Runs with PBEsol in the unnamed plane-wave code are used to locate the pressure at which the lattice parameter c of LuSc2AlO6 (P-6m2) equals 11.634 Å, within 0.008 Å. Available settings for the runs: 0, 1.5, 3 and 6 GPa. No other values can be run.

First run at 1.5 GPa: 11.681 Å. Current value: too high. Since pressure usually shortens the lattice parameters, the next setting is 6 GPa. Result: 11.561 Å.

A linear estimate gives about 3.3 GPa. Run at 3 GPa, nearest possible: 11.639 Å. The target was 11.634 Å, and this result is within tolerance. Done.

Runs, in chronological order:

```
pressure (GPa)   c (Å)
1.5             11.681
6               11.561
3               11.639
```